# Finding the biaxial strain in the (10-10) plane that gives SrHfCu10 (P6/mmm) a chosen volume per atom

The question here is at which biaxial strain in the (10-10) plane the volume per atom of SrHfCu10 (P6/mmm) reaches 13.931 Å³, to within 0.020 Å³. We answer it with PBEsol calculations in Quantum ESPRESSO. Runs were not possible at arbitrary settings. We could use -1.5, -0.75, 0, +0.75 and +1.5 % and no others.

Our first calculation is at +0.75 %. The result is 14.258 Å³.

The result so far is too high. Since stretching a crystal usually gives it more volume, the next setting should lie on the side that corrects this, so we ran -0.75 %, which gave 14.053 Å³.

Assuming the result changes linearly through the last two runs, the target lies at about -1.64 %. Using the nearest possible setting, -1.5 %, we obtain 13.935 Å³.

The value is within the tolerance, which completes the search after three runs.